Which of 13 crystals that contain molybdenum has a Debye temperature of 517.5 K, to within 10.0 K? To answer this, the Debye temperature is calculated for individual candidates in turn, using PET-OMat-S in UPET 0.3.1.

The following table summarises the volume per atom of the candidates, taken from earlier calculations.

| candidate | volume per atom (Å³) |
|---|---|
| TaNbNiMo3 (Cmm2) | 15.744 |
| Al2Mo (P6/mmm) | 15.199 |
| VAlMo (I4mm) | 14.950 |
| InMoO4 (Cmmm) | 12.475 |
| Cr3Mo3Ge2 (R32) | 13.671 |
| Cr2Mo2CN3 (P3m1) | 9.261 |
| Ta2CrMoP4 (P3m1) | 14.704 |
| MnAlMo (I4mm) | 13.566 |
| Ni2Mo (P6_3/mmc) | 12.165 |
| TiTaAl9Mo (Fmm2) | 15.606 |
| NbMo2 (cubic Laves) | 17.287 |
| PdMoGe2 (P2_1) | 15.715 |
| WMo3N4 (C2/m) | 10.083 |

Previous results for crystals that contain molybdenum suggest that a larger volume per atom is mostly accompanied by a lower Debye temperature. The next candidate is chosen on this basis.

Starting with Cr2Mo2CN3, the calculation yields a Debye temperature of 804.1 K. To lower the result, the next crystal has a larger volume per atom: Cr3Mo3Ge2, at 13.671 Å³. Its calculation gives 477.7 K. A straight line through the last two results puts the target at a volume per atom of about 13.133 Å³. Of the remaining candidates, MnAlMo comes nearest (13.566 Å³), and it gives 523.2 K. This is the crystal that was sought, and the search ends.